Which of 14 crystals that contain manganese has a mean nearest-neighbour distance of 2.5243 Å, within 0.0300 Å? To answer this, we calculate the mean nearest-neighbour distance of one candidate after another with PET-OMat-S in UPET 0.3.1. The mean atomic mass of each candidate is already known and is listed below.

| candidate | structure | mean atomic mass (u) |
|---|---|---|
| MnFe2Co4Ni5 | Pmmm | 58 |
| MnCoPt2 | Pmmm | 126 |
| Mn3Ni5 | Im-3m | 57 |
| MnFe2Ni3 | P2/m | 57 |
| MnGeO3 | R3c | 35 |
| Nb5MnGe2 | P-4m2 | 83 |
| Mn2Al4CoAu | Pmmm | 59 |
| Mn2CoCuSb2 | R3m | 79 |
| MnFe4 | Fmmm | 56 |
| MnInPt | P6_3/mmc | 122 |
| MnCoB | Fmmm | 42 |
| MnSnSbAsO8 | Cm | 42 |
| TaMn6PtN2 | P4/mmm | 73 |
| MnFeCo2 | Cmm2 | 57 |

Earlier results for crystals that contain manganese show that those with a higher mean atomic mass mostly have a larger mean nearest-neighbour distance as well. This guides the choice of the next candidate.

For MnGeO3, the first candidate, the mean nearest-neighbour distance is found to be 1.9418 Å. Too low a value calls for a higher mean atomic mass. The next candidate is Nb5MnGe2, at 83 u, and it yields 2.6012 Å. Assuming a straight-line relation between the last two results, we arrive at a mean atomic mass of about 77 u. Taking Mn2CoCuSb2, at 79 u the nearest remaining, we find 2.5323 Å. The value is within the tolerance of the target, and this crystal is the one sought.